The aim here is to find the thickness of a film with (001) faces at which ZrS2 (P2_1/c) attains a band gap of 2.182 eV, to within 0.010 eV. The answer comes from calculations with HSE06@PBE, run in GPAW. Relaxation of the crystal structures preceded these calculations and was carried out with PBEsol. Within this study, a crystal can be computed at 6.2, 9.3, 12.4 and 15.6 Å only.

A first calculation at 12.4 Å yields 2.021 eV. Because the value is below the target and its trend is not yet known, the next run is placed at 9.3 Å. It gives 2.061 eV. The last step went the right way but not far enough, so the next run is at 6.2 Å, further on. It gives 2.185 eV. With this result inside the tolerance, the search is complete after three runs.